Thickness of a film with (110) faces as a control on the density of states near the Fermi level of MgNi2Sn (Heusler)

The task: find the thickness of a film with (110) faces at which MgNi2Sn (Heusler) has a density of states near the Fermi level of 0.595 states/eV per atom, within 0.005 states/eV per atom. We calculate with PBEsol in FLEUR. Here the calculation accepts only a few settings, namely 6.5, 8.6, 10.8 and 12.9 Å.

Our first setting is 8.6 Å. It gives 0.556 states/eV per atom. We fall short of the target, but one point does not tell us which way to move. A second run at 12.9 Å gives 0.504 states/eV per atom. This step takes us further from the target, so we try 6.5 Å on the opposite side. It gives 0.598 states/eV per atom. The result matches 0.595 states/eV per atom within the tolerance, which ends the search.